## Finding the strain along [001] under uniaxial stress that gives SnH5CI3N2 (Amm2) its target mean nearest-neighbour distance

Task for SnH5CI3N2 (Amm2): tune the strain along [001] under uniaxial stress until the mean nearest-neighbour distance hits 1.7149 Å, within 0.0005 Å. All runs use PBE in VASP. We can run the calculations only at -2.4, -1.2, 0, +1.2 and +2.4 %.

The run at 0 % gives 1.7166 Å. Too high so far, and the direction is unclear from a single run. We add a run at −2.4 %: 1.7220 Å. The linear estimate from the last two runs points to +0.8 %. We run at +1.2 %, the closest setting we have, and get 1.7150 Å. This is within the tolerance, so the search stops here.